## Selecting from crystals that contain cadmium a crystal of given volume per atom

We seek, among 14 crystals that contain cadmium, a crystal with a volume per atom of 22.7 Å³ to within 0.8 Å³. Each candidate is calculated in turn with LDA, using CP2K.

The table below lists the mean atomic mass, already known, for each of the candidates.

```
candidate           mean atomic mass (u)
Cd4Pb2Se3S3 (P3m1)                 99.76
CdSnP2 (I-42d)                     73.27
Cd3Se2S (P3m1)                     87.87
Al2CdTe4 (I-4)                     96.68
CdSnO3 (Pnma)                      55.82
In4CdAs4S (R3m)                    90.34
ZnCd2S3 (Cmc2_1)                   64.40
CdGeBr2O2 (Pmm2)                   62.81
CdGe2I6 (P-3m1)                   113.23
Cd6Te2Se3S (C2/m)                  99.89
ZnCd4O5 (R-3m)                     59.50
CdAg2SiTe4 (I-42m)                108.33
Cd4TeS3 (P-43m)                    84.18
CaCd2BiAs (P3m1)                  109.76
```

Among crystals that contain cadmium, a higher mean atomic mass has mostly gone together with a larger volume per atom in earlier results. The search makes use of this tendency. The first candidate is CaCd2BiAs, whose volume per atom comes out as 25.7 Å³. As the last result is too high, we move to Cd6Te2Se3S, whose mean atomic mass is lower at 99.89 u, and obtain 23.2 Å³. This meets the target 22.7 Å³ within the tolerance, and the search among the crystals concludes after two runs.